To find the biaxial strain in the (001) plane at which the minimum direct gap of GeO2 (rutile) comes to 1.673 eV within 0.009 eV, we ran PBE calculations in FLEUR. Before these calculations, all structures had already been relaxed with PBEsol. Calculations could be set up at -1, -0.5, 0, +0.5 and +1 % and at no other settings.

Starting at 0 %, we obtained 1.625 eV.

Because the value was too low and one run gave no direction, we made a second run at -1 %. It came out at 1.725 eV.

From a linear estimate through the last two runs, the target lay at about -0.48 %. We ran the nearest available setting, -0.5 %, and got 1.673 eV.

With 1.673 eV at -0.5 %, the 1.673 eV target was reached in three runs.

Below, the runs described so far are listed in the order they were carried out.

| strain (%) | minimum direct gap (eV) |
|---|---|
| 0 | 1.625 |
| -1 | 1.725 |
| -0.5 | 1.673 |